**Searching crystals of space group P4/m for a wanted bulk modulus**

Suppose we need a bulk modulus of 150.39 GPa, within 3.00 GPa, and have 14 crystals of space group P4/m to choose from. Using MACE-MPA-0 in MACE 0.3.16, we calculate the bulk modulus of one candidate after another. From earlier calculations we already know the formation energy for each candidate:

| candidate | formation energy (eV/atom) |
|---|---|
| ZrNbPb2O6 | -2.3096 |
| Sr2ZrSnO6 | -2.8768 |
| TaNbAg2O6 | -2.0296 |
| HfGe2SnO6 | -1.8726 |
| Hf4AlNi4Sn | -0.5764 |
| Ti4NbRu5 | -0.6542 |
| Na2TaNbO6 | -2.6903 |
| Sr2ZrPbO6 | -2.6102 |
| CaTaB4C4 | -0.0677 |
| Fe5CuRh4 | 0.0133 |
| LaNdB4C4 | -0.4850 |
| Sr2ZrHfO6 | -3.4642 |
| Sc8AlInN10 | -1.6211 |
| CaHfB4C4 | -0.2963 |

For crystals of space group P4/m, earlier results suggest that the bulk modulus is mostly higher when the formation energy is higher. We let this guide the search.

The calculation for Ti4NbRu5, the first candidate, gives 222.97 GPa.

Since the value is too high, the next candidate has a lower formation energy: Sr2ZrHfO6 with -3.4642 eV/atom, giving 149.42 GPa.

This crystal meets the target within the tolerance, and the search ends after two runs.